### Pressure required for a target mean nearest-neighbour distance in ScN (rock salt)

ScN (rock salt): the pressure is sought at which the mean nearest-neighbour distance equals 2.2545 Å within 0.0030 Å. Runs use r2SCAN in VASP. The available settings are limited to 0, 5, 10, 15 and 20 GPa.

First run, at 5 GPa: 2.2382 Å. The last result was too low. Given that pressure usually brings the atoms closer together, 0 GPa is chosen next. It yields 2.2550 Å. The result lies within tolerance. Total: two runs. Interpolation between runs puts exactly 2.2545 Å at about 0.15 GPa.